Which of 15 crystals of space group Imm2 has a transverse speed of sound of 2.36 km/s, within 0.08 km/s? To answer this, we run PET-OMat-S calculations in UPET, one candidate at a time. Each candidate's mean nearest-neighbour distance is known from earlier calculations. The values are as follows.

| candidate | mean nearest-neighbour distance (Å) |
|---|---|
| Ga5AsP3N | 2.296 |
| AlGa2Sb2P | 2.558 |
| AlIn4AsN4 | 2.170 |
| ZnCdHgTe3 | 2.784 |
| ZrHf2TiVN5 | 2.175 |
| Ga2InSb2As | 2.595 |
| As3N5 | 1.842 |
| Al3Sb2P | 2.494 |
| Ta2SeC | 2.375 |
| TaVP2 | 2.444 |
| TiNb3N2 | 2.085 |
| NbVN2 | 2.140 |
| VNiAg | 2.573 |
| Hf2SiPbO8 | 1.934 |
| La2Pt2SiGe | 2.703 |

For crystals of space group Imm2, earlier results link a larger mean nearest-neighbour distance to a lower transverse speed of sound in most cases, and this guides the choice. We start with Ta2SeC, whose transverse speed of sound comes out at 3.13 km/s. This is above the target, so we pick a crystal with a larger mean nearest-neighbour distance next: Ga2InSb2As, with a mean nearest-neighbour distance of 2.595 Å. It gives 2.22 km/s. We fit a straight line to the last two results and obtain a mean nearest-neighbour distance of about 2.561 Å for the target. The closest remaining candidate, AlGa2Sb2P with 2.558 Å, gives 2.68 km/s. With the result above the target, we turn to a larger mean nearest-neighbour distance. The candidate VNiAg has a mean nearest-neighbour distance of 2.573 Å and gives 2.36 km/s. That is close enough to 2.36 km/s, and the search ends with this crystal.